We determine, through calculations with PET-OMat-S in UPET, the biaxial strain in the (100) plane at which the mean nearest-neighbour distance of Zr2HfTiS8 (C222) equals 2.485 Å within 0.001 Å. Because the runs could be performed only at -1.5, 0, +1.5 and +3 %, the search for the wanted value is restricted to these settings.

The first run, at 0 %, gives 2.475 Å.

The value so far was too low. Because stretching a crystal usually moves its atoms apart, the next run used +3 %, which gave 2.485 Å.

The value is therefore acceptable, and the search concludes after two runs in total.